The question is which of these 10 films that contain niobium has a work function of 4.09 eV, within 0.04 eV. The work function is calculated with PBE in GPAW, one candidate at a time. The mean nearest-neighbour distance of each candidate is already known from earlier calculations:

| candidate | crystal structure | film | mean nearest-neighbour distance (Å) |
|---|---|---|---|
| NbCo3(0001) | P6_3/mmc | 8.3 Å | 2.4826 |
| TiTaNbC3(010) | Imm2 | 6.7 Å | 2.1475 |
| NbN(11-20) | WC type | 7.4 Å | 2.1437 |
| NbVC2(10-10) | R-3m | 3.5 Å | 2.0368 |
| TiNbSi4(110) | F222 | 4.2 Å | 2.5053 |
| NbWO4(100) | I-4m2 | 8.0 Å | 1.9424 |
| TaNbC2(11-20) | P-6m2 | 7.6 Å | 2.1435 |
| Nb2AsP(010) | Pc | 9.6 Å | 2.5161 |
| NbAs2(010) | C2/m | 6.8 Å | 2.5699 |
| Nb4N5(001) | I4/m | 6.4 Å | 2.0635 |

Among films that contain niobium, a larger mean nearest-neighbour distance has mostly gone with a larger work function in earlier results, so the next candidate is chosen accordingly.

I started with Nb4N5(001) and got a work function of 3.11 eV. To bring the value up, the next candidate has a larger mean nearest-neighbour distance: TiNbSi4(110) (2.5053 Å). The result is 4.09 eV. That is within the tolerance, so this crystal is the one being looked for.